A screen of crystals that contain oxygen for a chosen maximum instantaneous d-shell moment

Among 10 crystals that contain oxygen, we look for a maximum instantaneous d-shell moment of 2.743 μB within 0.080 μB. Candidates are run one after another with PBEsol+DMFT in w2dynamics. Before these calculations, the crystal structures were relaxed with HSE06. DMFT describes the paramagnet at 600 K.

For each candidate, the maximum lasting d-shell moment from earlier calculations is as follows.

| candidate | max. lasting moment of a d shell (μB) |
|---|---|
| BaCaAlRuO6 (F-43m) | 2.27 |
| La2MnCdO6 (R3) | 2.97 |
| MgMnW2O8 (P-1) | 4.80 |
| Ag4WMoO8 (F-43m) | 0.00 |
| TiGeO4 (I-4) | 0.04 |
| Ba2TlRuO6 (Fm-3m) | 2.39 |
| TiO2 (Pbcn) | 0.00 |
| LiNbO3 (R3c) | 0.00 |
| Co2As2O7 (C2/m) | 2.92 |
| La2MnCdO6 (R-3) | 2.97 |

For crystals that contain oxygen, earlier results mostly pair a larger maximum lasting d-shell moment with a larger maximum instantaneous d-shell moment. Candidates are picked with this in mind.

1. First up is Co2As2O7: 2.936 μB.
2. Too high. Moving to a smaller maximum lasting d-shell moment, we try Ba2TlRuO6 (2.39 μB) and get 2.706 μB.

Here the search ends, since this is the crystal that was looked for.